Finding the biaxial strain in the (001) plane that gives La3Ni2B2N3 (I4/mmm) the wanted volume per atom

To find out at which biaxial strain in the (001) plane the volume per atom of La3Ni2B2N3 (I4/mmm) equals 14.675 Å³ within 0.040 Å³, a series of MACE-MPA-0 runs was made in MACE. Keep in mind that results exist only at -2.4, -1.2, 0, +1.2 and +2.4 %.

A first calculation at 0 % comes out at 14.270 Å³.

So far the result is too low. We know that stretching a crystal usually gives it more volume, so the search moves to +1.2 %. That run gives 14.463 Å³.

Going by a straight line through the last two runs, the target should be at about +2.5 %. Running at the nearest setting, +2.4 %, gives 14.663 Å³.

This is close enough to the target of 14.675 Å³, and the search ends after three runs.